The search covers 9 crystals of the Cu3Au type that contain indium and stops at one whose minimum optical phonon frequency is 63 cm⁻¹, within 2 cm⁻¹. Calculations use PBEsol in GPAW 26.7.0, one candidate per run. Earlier calculations give the mean nearest-neighbour distance of each candidate, listed below.

\begin{tabular}{lr}
\hline
candidate & mean nearest-neighbour distance (Å) \\
\hline
LaIn3 & 3.320 \\
YIn3 & 3.220 \\
InIr3 & 2.781 \\
CaIn3 & 3.269 \\
MgIn3 & 3.220 \\
InPt3 & 2.823 \\
SrIn3 & 3.363 \\
BaIn3 & 3.467 \\
InFe3 & 2.657 \\
\hline
\end{tabular}

The choice of candidate follows a trend from earlier results for crystals of the Cu3Au type that contain indium: where the mean nearest-neighbour distance is larger, the minimum optical phonon frequency is mostly lower. Calculation of YIn3 comes first and gives 95 cm⁻¹. Since the value is above the target, a crystal with a larger mean nearest-neighbour distance is chosen next. This is SrIn3, at 3.363 Å, and it gives 62 cm⁻¹. The value meets the target 63 cm⁻¹ within the tolerance, so this crystal is the result of the search.